For GaCuI4 (I-4), the goal is a band gap of 2.839 eV, with a tolerance of 0.004 eV. The setting to vary is the biaxial strain in the (001) plane, and each run is an HSEsol calculation in VASP. Before these calculations, the crystal structures were relaxed with PBEsol. The available runs cover 0, +0.75, +1.5 and +2.25 % and nothing in between.

A first run at +0.75 % returns 2.785 eV. The result lies below the target, and one run cannot tell whether to raise or lower the setting. A second run at 0 % probes this and gives 2.757 eV.

A linear estimate from the last two results points to about +2.20 %. We run the nearest available setting, +2.25 %, and get 2.838 eV. The value meets the target of 2.839 eV within the tolerance. The search is complete after three runs.